This memo records a search among 11 crystals that contain calcium for a bulk modulus of 26 GPa within 4 GPa, calculating one candidate at a time with MACE-MPA-0 in MACE 0.3.16. Known formation energies of the candidates, from earlier calculations, are as follows.

```
candidate	structure	formation energy (eV/atom)
CaMgV2P4	P4/mmm	-0.34
Sr3CaMg8	P3m1	-0.10
Ba2CaAs2	Cmc2_1	-1.13
CaMgSi2O6	R-3	-2.92
Ca8Sb4H2O	I4/mmm	-1.26
Ca2Zn3O5	R3m	-2.03
SrCaO2	Pnma	-2.88
CaLaPO	R-3m	-2.14
SrCaSn2O6	Pmm2	-2.30
SrCaRh3O8	R3m	-1.62
Ca8Bi3PO2	Amm2	-1.58
```

The choice of candidate follows a trend seen in earlier results for crystals that contain calcium. There, a higher formation energy mostly comes with a lower bulk modulus. Candidate 1: CaMgSi2O6. Result: 126 GPa. To bring the value down, a crystal with a higher formation energy is taken: CaMgV2P4, at -0.34 eV/atom. Its result is 70 GPa. The last value is too high. Moving to a higher formation energy, the next candidate is Sr3CaMg8, with -0.10 eV/atom. It gives 26 GPa. This is the crystal sought, and the search ends.